Which of 13 crystals of three elements has a minimum direct gap of 3.186 eV, within 0.200 eV? The minimum direct gap is calculated for one candidate at a time with mBJ in VASP 6.6.1. The structures used here are those obtained from an earlier relaxation with PBE. The mean atomic mass of each candidate is already known and is listed below.

| candidate | mean atomic mass (u) |
|---|---|
| TaAlO4 (Cmmm) | 45.32 |
| AlBiO3 (P6_3/mmc) | 56.79 |
| LiPF6 (R-3) | 18.99 |
| Sr4As2O (I4/mmm) | 73.76 |
| TiSiC2 (P6_3mc) | 24.99 |
| BSbO3 (P2_1/m) | 36.11 |
| Ge2SiN4 (R3m) | 32.77 |
| Y5Al3O12 (P-1) | 35.87 |
| ZrSiO4 (I4_1/amd) | 30.55 |
| RuSbAs (Pmn2_1) | 99.25 |
| InAlN2 (P3m1) | 42.45 |
| ZnSiN2 (Pna2_1) | 30.37 |
| MgHgSe2 (R3m) | 95.71 |

Previous calculations on crystals of three elements show that a smaller minimum direct gap is mostly found together with a higher mean atomic mass. The next candidate is chosen with this in mind.

The first candidate is Sr4As2O, with a minimum direct gap of 1.897 eV. The value lies below the target. Moving to a lower mean atomic mass, the next choice is AlBiO3 (mean atomic mass: 56.79 u), with the result 2.982 eV. From the last two results, a straight line indicates a mean atomic mass of roughly 53.60 u. TaAlO4, whose mean atomic mass of 45.32 u is nearest among those left, gives 3.231 eV. With this result inside the tolerance, the crystal is identified and the search stops.